Which of 11 crystals of four elements has a shear modulus of 70.48 GPa within 2.00 GPa? To answer this, candidates were calculated one after another using PET-OMat-S as implemented in UPET 0.3.1. For reference, the values of mean nearest-neighbour distance obtained in earlier calculations are summarised below for all candidates.

| candidate | structure | mean nearest-neighbour distance (Å) |
|---|---|---|
| Cu2AuAsS4 | P-42m | 2.331 |
| Y2AlGaCo8 | Cmmm | 2.488 |
| CsRbSnI6 | F-43m | 3.204 |
| Na2Al2SiGe | P4mm | 2.775 |
| Sr4Ca2Li3Pt3 | P1 | 2.841 |
| Ni2PdRu2Si10 | R3m | 2.389 |
| Sn4TeSe2S | C2/m | 3.009 |
| Li2La2GaIn11 | Fmm2 | 3.188 |
| ScAl2In3N6 | P31m | 2.000 |
| TaNi6Ir2Si3 | Pm | 2.385 |
| AlGa2In3Te6 | Cm | 2.979 |

Earlier results for crystals of four elements show that those with a larger mean nearest-neighbour distance mostly have a lower shear modulus, and this trend was used to guide the choice of candidates.

The calculation for Y2AlGaCo8, the first candidate, gives 57.98 GPa.

As the result falls short of the target, we turned to Cu2AuAsS4, whose mean nearest-neighbour distance is smaller (2.331 Å). The calculated value is 19.41 GPa.

The result for Cu2AuAsS4 moved away from the target, contrary to the rule of thumb, so the mean nearest-neighbour distance is evidently not the only factor. Since the result is too low, a candidate with a smaller mean nearest-neighbour distance was selected, namely ScAl2In3N6 (2.000 Å), which gives 69.15 GPa.

This crystal is therefore the one sought, and the search ends here.